# Identifying one of the crystals of three elements with a specified bulk modulus

Target for this search: a bulk modulus of 191.7 GPa, within 8.0 GPa, among 15 crystals of three elements. The candidates are calculated one by one with PBE in VASP 6.6.1.

The candidates and their mean nearest-neighbour distance, as obtained in earlier calculations, are as follows.

```
candidate         structure  mean nearest-neighbour distance (Å)
AlFe2Mo             Heusler                                 2.53
ZnNi3C                Pm-3m                                 2.04
SiGeO4                F-43m                                 1.64
Co2RhRu              P4/mmm                                 2.58
Li2AlTl             Heusler                                 2.87
TaMoN2             P6_3/mmc                                 2.21
LuSbO4             P2_12_12                                 2.03
Y3GaN4                P-43m                                 2.14
In6Sb5P               P-3m1                                 2.99
PbSnS2                 R-3m                                 2.95
BaMg2Bi2              P-3m1                                 3.11
BiAsO4                 Cmcm                                 1.82
Nb6AuPt                Pm-3                                 2.65
KHgCl3     cubic perovskite                                 2.89
Li2LuMg             Heusler                                 3.05
```

Previous results for crystals of three elements point to an opposing tendency, namely that a larger mean nearest-neighbour distance mostly accompanies a lower bulk modulus. This informs the choice.

For Co2RhRu, the first candidate, the calculation gave 235.6 GPa. The value lies above the target. The next calculation was for Li2AlTl, which has a larger mean nearest-neighbour distance (2.87 Å), and the result was 33.2 GPa. Drawing a straight line through the previous two results pointed to a mean nearest-neighbour distance of about 2.64 Å. Among those left, Nb6AuPt (2.65 Å) was closest. Its result was 195.7 GPa. This identifies the crystal in question, and no further candidates were examined.